We want to find the strain along [11-20] under uniaxial stress at which Se (P3_121) attains a volume per atom of 24.54 Å³, to within 0.03 Å³. This is done with a series of calculations using PBE+D3(BJ) in VASP. For this question we are restricted to runs at -2, -1, 0, +1 and +2 %.

The search opens with a run at 0 %, and the result is 24.43 Å³. The result up to this point is too low. It is known that stretching a crystal usually gives it more volume, so the setting has to be shifted accordingly, and with +2 % the calculation gives 24.68 Å³. A linear estimate from the last two runs places the target at roughly +0.9 %, so the next run is at the nearest available setting, +1 %. It gives 24.56 Å³. This meets the target of 24.54 Å³ within the tolerance, and so the search is finished.